**Finding the strain along [11-20] under uniaxial stress that gives GaInN2 (P3m1) a chosen minimum direct gap**

Our question: at what strain along [11-20] under uniaxial stress does the minimum direct gap of GaInN2 (P3m1) reach 0.184 eV, within 0.006 eV? We answer it with PBEsol calculations in VASP. The available settings are -3, -2, -1 and 0 %. No values in between can be computed here.

First try: 0 %. This gives 0.303 eV. We started at the extreme setting. The value was too high. So we can only move in one direction, and -2 % comes next. It gives 0.228 eV. Fit a straight line to the last two points. The target falls at roughly -3.2 %. So we run at -3 %, the nearest setting. We get 0.185 eV. This is close enough to the target of 0.184 eV. We stop here.